# Which of the crystals that contain oxygen meets the band gap requirement

Among 11 crystals that contain oxygen, we look for one whose band gap equals 6.3 eV within 0.2 eV. GPAW 26.7.0 calculates the band gap at the PBE+D3(BJ) level for one candidate at a time. These calculations use structures previously relaxed with LDA.

We have the mean atomic mass for all candidates in advance, as listed here.

```
candidate         mean atomic mass (u)
CaSnO3 (R3m)                      41.4
Na2SeO4 (Fddd)                    27.0
GeO2 (rutile)                     34.9
MgAl2O4 (spinel)                  20.3
SiO2 (P4_12_12)                   20.0
SiO2 (C222_1)                     20.0
Si2N2O (Cmc2_1)                   20.0
Na4SeSO8 (F222)                   23.6
ZnAl2O4 (spinel)                  26.2
RbLiO (P6_3/mmc)                  36.1
NaLaSn2O6 (Pmm2)                  49.5
```

Earlier results for crystals that contain oxygen show that a higher mean atomic mass mostly goes with a smaller band gap. This guides the choice of the next candidate. We start with CaSnO3, which gives 1.9 eV. To raise the value, we pick a crystal with a lower mean atomic mass, SiO2 (P4_12_12) at 20.0 u. It gives 6.2 eV. That result matches the target within the tolerance, and this crystal is the one the search looks for.